Tuning the minimum direct gap of W2MoSe3S3 (Cm) by biaxial strain in the (001) plane

We determine the biaxial strain in the (001) plane for which the minimum direct gap of W2MoSe3S3 (Cm) equals 1.491 eV within 0.007 eV, and we do so by running PBE+D3(BJ) calculations in GPAW. We can only run the calculations at -1.5, -0.75, 0, +0.75 and +1.5 %.

At 0 %, our first run yields 1.415 eV.
The value lies below the target. Since a single run does not tell us the direction, we try +0.75 % next and obtain 1.380 eV.
We fit a straight line to the last two runs and find the target at roughly -1.63 %. Running at -1.5 %, the nearest available setting, gives 1.490 eV.
The result falls within the tolerance, so no further run is needed.

The following table summarises each run of this search in the order it takes place.

```
strain (%)  minimum direct gap (eV)
0                             1.415
0.75                          1.380
-1.5                          1.490
```